### Finding the pressure that gives ZnHgS2 (P3m1) its desired volume per atom

At which pressure does the volume per atom of ZnHgS2 (P3m1) reach 20.463 Å³, within 0.100 Å³? Calculations with SevenNet-l3i5+D3(BJ) in SevenNet 0.13.0 are used to answer this question. Calculations are available only at the following settings: 0, 2, 4, 6 and 8 GPa.

The first run, at 0 GPa, gives 22.616 Å³. It is well established that pressure lowers the volume per atom. As the current result was too high, the setting 2 GPa was the sensible next choice, and it returned 21.960 Å³. A linear estimate from the two most recent results points to roughly 6.6 GPa. The closest setting that can be used is 6 GPa, and it yields 20.902 Å³. The two latest results, joined by a straight line, suggest about 7.7 GPa. At 8 GPa, the closest available value, the calculation gives 20.463 Å³. This meets the target within the tolerance, and four runs were needed in all.